There are 11 crystals of space group I4/m to choose from. The aim is a band gap of 3.6 eV, within 0.2 eV. Candidates are calculated one after the other with HSE06 in VASP. Each structure had first been relaxed with a different method, PBEsol. Each candidate is listed with its mean atomic mass, which is known beforehand.

```
candidate	mean atomic mass (u)
Sr2ZrTiO6	41
Tl2Te5	150
La2ScAlO6	45
Ba2CuMoSe6	91
Ba2ZrPbO6	67
CdSn4Se5	98
Sr2HfSnO6	57
Sr2TiSnO6	44
Ca2TiPbO6	43
PbTiO3	61
Sr2ZrSnO6	48
```

The choice is guided by a trend. For crystals of space group I4/m, those with a higher mean atomic mass mostly show a smaller band gap.

The starting candidate is Sr2HfSnO6. The value obtained is 5.9 eV. Too high. We move to a higher mean atomic mass and select Ba2CuMoSe6, with 91 u. There the value is 0.0 eV. A straight line through the last two results puts the target at a mean atomic mass of about 70 u. Of the remaining candidates, Ba2ZrPbO6 comes nearest, at 67 u. It gives 3.7 eV. The result matches the target of 3.6 eV. This crystal is the one sought.